# Finding the biaxial strain in the (010) plane at which Ga6SbAs3PN (Cm) reaches a given density

At which biaxial strain in the (010) plane would the density of Ga6SbAs3PN (Cm) come to 5.11 g/cm³, within 0.01 g/cm³? This was determined by MACE-MPA-0 calculations in MACE. Only the settings -1, -0.5, 0, +0.5 and +1 % were available for the runs.

A first calculation was made at 0 %. The result was 5.14 g/cm³.

The run left the value too high. As stretching a crystal usually lowers its density, the setting was moved to +0.5 %, and the result was 5.11 g/cm³.

The tolerance was met at this point, and the search ended.